For MgSiO3 (Cmcm), the shear strain between [010] and [100] giving a mean nearest-neighbour distance of 1.8270 Å, within 0.0004 Å, is located through LDA calculations in VASP 6.6.1. Runs are possible only at 0, +1.12, +2.25 and +3.38 %.

The search begins at 0 %, with a result of 1.8357 Å. The first run already used a setting at the end of the range, and its value came out too high. That leaves only the settings on one side of it, so the next run uses +2.25 %. It gives 1.8299 Å. From a straight line through the last two points, the target lies near +3.4 %. At +3.38 %, the nearest setting, the result is 1.8268 Å. The result lies within the tolerance, and no further runs are needed.